## Screening of crystals of space group Pmn2_1 for mean nearest-neighbour distance

Calculations with PBE in SIESTA 5.4.2 are used to search 13 crystals of space group Pmn2_1 for a mean nearest-neighbour distance of 1.8168 Å, within 0.0500 Å. One candidate is calculated at a time.

The mean atomic masses of the candidates are known beforehand and are tabulated below.

| candidate | mean atomic mass (u) |
|---|---|
| LuHO2 | 52.0 |
| NiIrSi2 | 76.8 |
| CoAgSi2 | 55.7 |
| TiIrSi2 | 74.1 |
| Al2PCl | 30.1 |
| CoCuSi2 | 44.7 |
| In2PCl | 74.0 |
| LaTiSi2 | 60.7 |
| TiPtSi2 | 74.8 |
| GaHO2 | 25.7 |
| TiWO5 | 44.5 |
| CoAuSi2 | 78.0 |
| HfWO5 | 63.2 |

For crystals of space group Pmn2_1, earlier results indicate that the mean nearest-neighbour distance is mostly larger where the mean atomic mass is higher. This trend is used to select the next candidate.

A first calculation, for TiPtSi2, gives 2.5397 Å.

To lower the result, the next crystal has a lower mean atomic mass: TiWO5, at 44.5 u. Its calculation gives 1.8169 Å.

The search is therefore complete, with this crystal as the result after two runs.